To identify a crystal with a volume per atom of 9.693 Å³ (tolerance 0.200 Å³) among 12 crystals that contain oxygen, candidates were calculated sequentially with MACE-MPA-0 in MACE. The table below gives the mean atomic mass for each candidate.

| candidate | structure | mean atomic mass (u) |
|---|---|---|
| Li8GeO6 | P6_3cm | 14.9 |
| ZrMnO3 | R3c | 38.8 |
| ZrHfTiO6 | P3m1 | 46.0 |
| Mg3CuO4 | Cm | 25.1 |
| Cd4SiSnO8 | P2/m | 51.7 |
| MgGeO3 | R32 | 29.0 |
| BaSrZr2O6 | Cmmm | 50.3 |
| ZrHfGeSnO8 | I-4 | 49.1 |
| NaLiIr2O6 | R3 | 51.0 |
| MgZnAl3GaO8 | R3m | 26.3 |
| NiAgO2 | R-3m | 49.6 |
| CsSbO3 | cubic perovskite | 60.5 |

Earlier results show that volumes per atom of crystals that contain oxygen mostly rise with their mean atomic masses. The choice of candidates follows this. First run: Mg3CuO4, with a volume per atom of 11.281 Å³. Since the value is above the target, Li8GeO6 is chosen next for its lower mean atomic mass of 14.9 u. It yields 9.747 Å³. This crystal is the one sought, and the search ends.